You wanted to know what shear strain between [001] and [110] brings the mean nearest-neighbour distance of RuSi (CsCl type) to 2.513 Å, give or take 0.002 Å. I ran PET-OMat-S calculations in UPET 0.3.1 to find out. I should mention that I'm limited to 0, +1.2, +2.4 and +3.6 %, and runs at any other setting aren't possible.

Starting at 0 %, I obtained 2.543 Å. The first run used a setting at one end of the range, and its result was too high. That leaves only the settings on one side, so I tried +2.4 % next, which gave 2.514 Å. That falls within the tolerance, so no further runs were needed.